Finding the biaxial strain in the (100) plane that gives NiRu2 (P4/nmm) a set volume per atom

Target: a volume per atom of 12.104 Å³ for NiRu2 (P4/nmm), within 0.030 Å³. Calculations with PBEsol in VASP 6.6.1 search over biaxial strain in the (100) plane. Runs can be made at -2, -1, 0, +1 and +2 % and at no other settings.

Starting at 0 % gives 12.443 Å³. So far the result is too high, and stretching a crystal usually gives it more volume. The search therefore moves to −1 %: 12.275 Å³. A linear estimate from the last two runs puts the target near −2.0 %. The closest setting, −2 %, yields 12.121 Å³. That is close enough to 12.104 Å³, within tolerance, so no further run is made.